**Which of the crystals of two elements has the wanted elastic constant C12**

This search looks among 9 crystals of two elements for one with an elastic constant C12 of 118.4 GPa, within 5.0 GPa. Candidates are calculated one by one with SevenNet-l3i5 in SevenNet 0.13.0.

The table below shows the volume per atom for each candidate. The values come from earlier calculations.

```
candidate           volume per atom (Å³)
Ti2Al3 (R-3m)                      16.86
CoGe (CsCl type)                   12.35
TiCu (R-3m)                        14.93
Nb2C (CdI2 type)                   14.31
Li11Co2 (I-43m)                    16.47
Ta3Si (Pm-3n)                      16.67
Ca3Ag2 (P4/mbm)                    29.47
SnS2 (Fd-3m)                       24.40
GaNi3 (Cu3Au type)                 11.43
```

Among crystals of two elements, a larger volume per atom mostly goes with a lower elastic constant C12. This follows from earlier results and guides the search.

First, Ti2Al3 is calculated. The result is 73.4 GPa.

The value falls short of the target. GaNi3, whose volume per atom is smaller at 11.43 Å³, is calculated next. It gives 160.9 GPa.

Joining the last two results by a straight line points to a volume per atom near 14.07 Å³. Nb2C is nearest among those left, with 14.31 Å³, and gives 116.0 GPa.

This crystal meets the target. The search took three runs.